### Screening of single layers that contain tellurium for a set ionisation energy

Here, 12 single layers that contain tellurium are candidates, and the task is to find one whose ionisation energy is 5.72 eV, within 0.03 eV. Ionisation energy is calculated for each in turn with PBE in SIESTA. For the candidates, earlier calculations provide the band gap listed here.

| candidate | band gap (eV) |
|---|---|
| ScBiSb2Te4Se2 | 0.96 |
| Zr2HfTeSe5 | 0.15 |
| GaIn3Te4 | 1.30 |
| Sb2Te3 | 0.72 |
| As2Te3 | 0.63 |
| TlTeCl | 1.18 |
| Bi6Te6Se2S | 0.95 |
| Sc2TeSe2 | 1.09 |
| Bi2Te3 | 0.99 |
| BaBi2Te4 | 1.12 |
| Bi2Te2Se | 0.95 |
| Y2Te3 | 1.23 |

Earlier results for single layers that contain tellurium show that those with a larger band gap mostly have a higher ionisation energy, and this guides the choice.

The search begins with Sb2Te3, which gives 5.00 eV. Y2Te3 follows, as its band gap of 1.23 eV is larger and the last result was too low. The result is 5.80 eV. From a linear estimate through the last two results, the target lies near a band gap of 1.18 eV. The closest remaining candidate is TlTeCl, at 1.18 eV, giving 6.58 eV. TlTeCl moved the result away from the target. Band gap is evidently not the only factor, and the search continues. Bi2Te2Se follows, as its band gap of 0.95 eV is smaller and the last result was too high. The result is 5.47 eV. The last two results, joined by a straight line, suggest a band gap near 1.00 eV. Next is Bi2Te3 (0.99 eV), the closest remaining, with 5.40 eV. Contrary to the rule of thumb, the value for Bi2Te3 is further from the target, so more than band gap matters. The search proceeds. BaBi2Te4 follows, as its band gap of 1.12 eV is larger and the last result was too low. The result is 5.71 eV. Here the result falls within the tolerance, identifying this crystal as the one looked for.